At what strain along [110] under uniaxial stress does the phonon-limited electron mobility at 300 K across the stress of SiC (zinc blende) come to 2530 cm²/(V s), within a tolerance of 5 cm²/(V s)? This is settled by calculations at the PBEsol level in Quantum ESPRESSO. Mobilities combine HSE06 bands (VASP) with GGA electron–phonon couplings (Quantum ESPRESSO). Calculations are, however, available only at -2.4, -1.6, -0.8 and 0 %, so the answer must be drawn from these settings alone.

The calculation at −2.4 % returns 2540 cm²/(V s). −0.8 % is taken next, because the first run, made at the outermost setting, returned a value that was too high and so left only one direction open. The value at −0.8 % is 2329 cm²/(V s). As the target is bracketed by −2.4 % and −0.8 %, the next point is taken at −1.6 %, within that interval, giving 2528 cm²/(V s). As this is within the tolerance of the target, the search is complete, having required three runs in all. Interpolation indicates that exactly 2530 cm²/(V s) lies at about −1.733 %.